# Selecting crystals of three elements by elastic constant C11

Which of 8 crystals of three elements has an elastic constant C11 of 303.97 GPa, within 10.00 GPa? The elastic constant C11 is calculated with GFN1-xTB in tblite 0.8.0, one candidate at a time.

For each candidate, the volume per atom is known from earlier calculations:

```
candidate         volume per atom (Å³)
V3WC4 (P-3m1)                     9.20
B4AsP3 (I-42m)                   12.25
B3P2N (P3m1)                     10.00
Si3SnC4 (P3m1)                   11.75
Ga3AlAs4 (P-43m)                 23.40
Si5SnN8 (F-43m)                   9.44
Si4GeC5 (I-4m2)                  11.46
Al4As3P (P-43m)                  21.55
```

For crystals of three elements, earlier results indicate that the elastic constant C11 is mostly lower where the volume per atom is larger. The choice of candidates follows this trend.

The search begins with Ga3AlAs4, which gives 74.91 GPa. Since the value is below the target, the next candidate has a smaller volume per atom: B4AsP3 at 12.25 Å³, giving 297.10 GPa. With this result the crystal in question is found, after two runs.